## Which of the crystals of space group P6_422 has the wanted mean nearest-neighbour distance

Among 12 crystals of space group P6_422, which one has a mean nearest-neighbour distance of 2.1494 Å, within 0.0300 Å? PBE calculations in GPAW are run for one candidate at a time. Candidates and their known mean atomic mass:

```
candidate  mean atomic mass (u)
MoSi2                        51
WSn2                        140
MgTe                         76
ZnS                          49
ZnTe                         96
WSi2                         80
VGe2                         65
ZnO                          41
ZnSe                         72
WPb2                        199
NbSi2                        50
VGa2                         63
```

Among crystals of space group P6_422, those with a higher mean atomic mass mostly have a larger mean nearest-neighbour distance. The search uses this.

Starting with WSi2 gives a mean nearest-neighbour distance of 2.5807 Å. The result is above the target. ZnO has a lower mean atomic mass (41 u) and is tried next. It gives 2.0303 Å. Linear estimate: a mean atomic mass of about 49 u. Nearest remaining candidate: ZnS, with 49 u. Result: 2.3950 Å. Status: no match. Expected mean atomic mass range: 41 u to 49 u, from the results so far and the search rule. Untried candidates in this range: none. Closest result: ZnO, with 2.0303 Å.